Finding the pressure that gives TeBr2 (rutile) a chosen mean nearest-neighbour distance

What pressure brings the mean nearest-neighbour distance of TeBr2 (rutile) to 2.765 Å? We accept anything within 0.001 Å and find it with r2SCAN+D3(BJ) calculations in VASP. The list of possible settings is short: 0, 1, 2 and 4 GPa. Nothing outside that list can be run.

Starting at 0 GPa, we get 2.781 Å.

The value so far is too high. We know that pressure usually brings the atoms closer together, so the next setting should be on the side this points to. That is 2 GPa, and it gives 2.765 Å. That is within the tolerance of the target, so the search ends here.